For Li2HCl (R-3m), the strain along [1-100] under uniaxial stress is sought at which the minimum optical phonon frequency comes to 202.06 cm⁻¹, with a tolerance of 2.00 cm⁻¹. The runs are PBEsol calculations performed in the unnamed code. Within the present scheme, calculations are possible exclusively at 0, +1, +2 and +3 %.

A first calculation at 0 % gives 219.41 cm⁻¹. The search began at an extreme of the available settings. The value obtained there was too high, which leaves only settings on one side. Of these, +1 % is taken next and gives 212.05 cm⁻¹. From a linear estimate based on the last two runs, the target lies at about +2.4 %. The next run is therefore made at +2 %, the nearest available setting, and gives 200.93 cm⁻¹. Since this is within the tolerance, the search terminates here, having required three runs.